Finding the biaxial strain in the (0001) plane that gives SiO2 (P3_121) a target minimum direct gap

Which biaxial strain in the (0001) plane brings the minimum direct gap of SiO2 (P3_121) to 7.952 eV within 0.007 eV? HSE06@PBE runs in GPAW decide it. Structures were relaxed beforehand with PBEsol. The settings are limited to 0, +0.75, +1.5 and +2.25 %.

Start at 0 %, giving 7.971 eV. With the first run at an end of the range and its value too high, only one direction is left. Running +1.5 % gives 7.902 eV.

A straight line through the last two results points to about +0.41 %. +0.75 % is the nearest setting and gives 7.937 eV. Between 0 % and +0.75 % the result crosses the target of 7.952 eV, but both miss the tolerance, and there is no setting between them. Best result: 7.937 eV, for +0.75 %. A straight line between the two reaches the target near +0.42 %.